The question is at which biaxial strain in the (001) plane the mean nearest-neighbour distance of Y6ScAlN8 (C2/m) reaches 2.3180 Å, within 0.0020 Å. Calculations with PBEsol in VASP 6.6.1 answer it. Runs are possible only at the following settings: -1, -0.5, 0, +0.5 and +1 %.

The first setting is +0.5 %. It yields 2.3455 Å. The current value is too high. It is known that stretching a crystal usually moves its atoms apart. The next setting is chosen on that basis. The run uses -0.5 %. It gives 2.3280 Å. The last two results define a straight line. It meets the target near -1.07 %. The next run is at -1 %, the nearest available setting, and gives 2.3190 Å. The condition is fulfilled. No further runs are needed.